To find a crystal with a band gap of 2.89 eV (within 0.10 eV) among 14 crystals that contain indium, I ran G0W0@PBE calculations in VASP, one candidate after another. I should mention that the crystal structures were relaxed beforehand with PBEsol, not with the method used here. The mean atomic mass of each candidate, which was already available, is shown in the table that follows.

```
candidate,structure,mean atomic mass (u)
Ga2InBN4,Cm,40.14
ScInN2,R-3m,46.95
InBN2,R3m,38.41
GaInN2,Pmn2_1,53.14
YScIn2N4,P2/m,52.44
AlIn2AsP2,I-4m2,65.58
Al2GaInO6,P-3m1,33.45
Ga5InSbAs2P3,Pm,69.00
Al2GaInSb2As2,Fmm2,78.98
GaInN2,C2/m,53.14
Ga3InS4,Pm,56.53
Al2InSbP2,P3m1,58.75
AlInO3,Imma,37.96
InAlN2,R-3m,42.45
```

Earlier results for crystals that contain indium show that those with a higher mean atomic mass mostly have a smaller band gap, and I used that to guide the choice.

The search began with Al2GaInO6, giving 4.57 eV. Being above the target, this pointed towards a higher mean atomic mass, so I took GaInN2 (Pmn2_1) next, with a mean atomic mass of 53.14 u, and got 1.03 eV. A linear estimate from the last two points suggests a mean atomic mass of roughly 42.79 u. The closest remaining candidate is InAlN2 at 42.45 u, which gave 2.91 eV. So this is the crystal in question, and the search ended after three runs.